We need the pressure that brings the mean nearest-neighbour distance of SiO2 (rutile) to 1.7536 Å, within 0.0009 Å. Runs are made with LDA in VASP. Results can be obtained only for 0, 2, 4 and 8 GPa.

Run 1 at 0 GPa gives 1.7601 Å. It is known that pressure usually brings the atoms closer together. The value is too high, so 2 GPa is the next setting. It gives 1.7577 Å. A linear estimate puts the target near 5.4 GPa. The run at 4 GPa, the nearest available, gives 1.7553 Å. The step was too small. Going further, to 8 GPa, gives 1.7507 Å. The search ends without a match. 4 GPa and 8 GPa are neighbours, and their results bracket 1.7536 Å. Both miss the tolerance. The closest is 4 GPa at 1.7553 Å. Linear interpolation puts the target near 5.5 GPa.

The table gives every run described above, in order of execution.

```
pressure (GPa)	mean nearest-neighbour distance (Å)
0	1.7601
2	1.7577
4	1.7553
8	1.7507
```